I looked for the pressure at which SiC (wurtzite) has a volume per atom of 9.92 Å³, allowing 0.04 Å³ either way, using MEAM in LAMMPS. The calculations can only be carried out at 0, 5, 10 and 20 GPa, so the answer is limited to these settings.

The calculation at 0 GPa, the first of the series, gave 10.35 Å³. It is known that pressure lowers the volume per atom. As the value was too high, the next run used 10 GPa, and the result was 9.94 Å³. As this is within the tolerance, no further runs were needed. The search took two runs in total.